Matching a set mean nearest-neighbour distance within a group of crystals that contain mercury

Task: find which of 11 crystals that contain mercury has a mean nearest-neighbour distance of 1.978 Å within 0.030 Å, calculating the mean nearest-neighbour distance with PBEsol in VASP for one candidate at a time.

Known mean atomic mass of each candidate:

\begin{tabular}{lr}
\hline
candidate & mean atomic mass (u) \\
\hline
Cd2HgF6 (C2/m) & 60 \\
ZnHg3Se2S2 (P3m1) & 111 \\
Cd3HgTe3S (Pm) & 119 \\
HgPb4Te5 (C2/m) & 167 \\
In2HgTe4 (I-4) & 134 \\
TiCu2HgTe4 (I-42m) & 111 \\
MgHgGeSnO6 (R3) & 51 \\
Na2HgGeO4 (Pmm2) & 48 \\
Be3HgTe4 (P-43m) & 92 \\
LiHg3O2 (R-3m) & 107 \\
CdHg4Te3Se2 (C2/m) & 146 \\
\hline
\end{tabular}

In earlier results for crystals that contain mercury, mean atomic masses and mean nearest-neighbour distances mostly rise together, a higher mean atomic mass going with a larger mean nearest-neighbour distance. This guides the choice.

1. The first run, for LiHg3O2, gives 2.039 Å.
2. Too high. Next is Be3HgTe4, whose mean atomic mass is lower (92 u). Result: 2.504 Å.
3. The result for Be3HgTe4 moved away from the target, against the rule of thumb, so mean atomic mass is not all that counts. The search continues. To come down, the search turns to a lower mean atomic mass: MgHgGeSnO6 (mean atomic mass 51 u) yields 1.981 Å.

This is the crystal sought. The search took three runs.